Screening of films that contain zinc for a target ionisation energy

Among 9 films that contain zinc, the aim was to find one with an ionisation energy of 5.5 eV within 0.1 eV. The ionisation energy was calculated for one candidate at a time with PW91 in VASP. Prior to these calculations, the structures were relaxed with PBEsol.

The table below gives the band gap for each candidate, as obtained in previous calculations.

| candidate | crystal structure | film | band gap (eV) |
|---|---|---|---|
| ZnHgSeS(11-20) | P3m1 | 6.0 Å | 1.621 |
| TiZnO3(0001) | R-3 | 9.2 Å | 3.110 |
| ZnCdSe2(11-20) | P3m1 | 4.1 Å | 2.407 |
| Zn2HgTe2Se(11-20) | P3m1 | 8.6 Å | 1.293 |
| HgZnTe2(11-20) | R3m | 8.9 Å | 1.129 |
| ZnCdTe2(110) | I-42d | 8.9 Å | 1.649 |
| ZnTe(110) | zinc blende | 6.4 Å | 1.488 |
| MgZnTe2(11-20) | R3m | 11.0 Å | 1.978 |
| ZnO(10-10) | wurtzite | 8.4 Å | 1.059 |

For films that contain zinc, previous results indicated that a larger band gap was mostly accompanied by a higher ionisation energy. This trend was used to choose the next candidate.

The first candidate was ZnTe(110), for which the ionisation energy came out as 5.2 eV. As the last result was too low, the search moved to a larger band gap and took MgZnTe2(11-20) (1.978 eV), giving 5.5 eV. This crystal met the requirement, and the search ended after two runs.